Using MACE-MPA-0 in MACE 0.3.16, we searched for the biaxial strain in the (0001) plane at which the mean nearest-neighbour distance of Ti6AlSiC4 (P-6m2) equalled 2.2267 Å within 0.0010 Å. Calculations were limited to the settings 0, +1, +2 and +3 %.

The search started with a run at 0 %, which gave 2.2185 Å.
The result so far was too low. Since stretching a crystal usually moves its atoms apart, the next run used +1 %, which gave 2.2269 Å.
This fell within the tolerance, so the search was complete after two runs.